The biaxial strain in the (0001) plane is sought at which Al6CoNiRu (P-3m1) has a volume per atom of 15.59 Å³ within 0.02 Å³. Each run is a PET-OMat-S calculation in UPET. Settings other than -1, 0, +1 and +2 % are not available.

A first run at +1 % yields 15.88 Å³. The current value is too high. It is known that stretching a crystal usually gives it more volume, so the search moves to 0 % and obtains 15.73 Å³. A linear estimate from the last two runs puts the target near -0.9 %. The closest setting available is -1 %, which gives 15.58 Å³. This meets the target within the tolerance, and no further runs are needed.